The question was at which thickness of a film with (010) faces the electron affinity of MgZnO2 (Pmc2_1) comes to 3.004 eV, within 0.006 eV. We answered it with HSE06@PBE calculations in GPAW. The crystal structures had been relaxed beforehand with a different method, r2SCAN. The accessible settings are restricted to 5.6, 11.2, 16.8 and 22.4 Å.

The initial run at 16.8 Å resulted in 3.040 eV.

The result exceeded the target. A second run at 22.4 Å was needed to see which way to move, and it gave 3.062 eV.

Reversing the direction, we ran next at 11.2 Å, which gave 3.008 eV.

This lies within the tolerance of the target value. No further runs are needed.

All runs are collected in the following table in chronological order.

```
thickness (Å)	electron affinity (eV)
16.8	3.040
22.4	3.062
11.2	3.008
```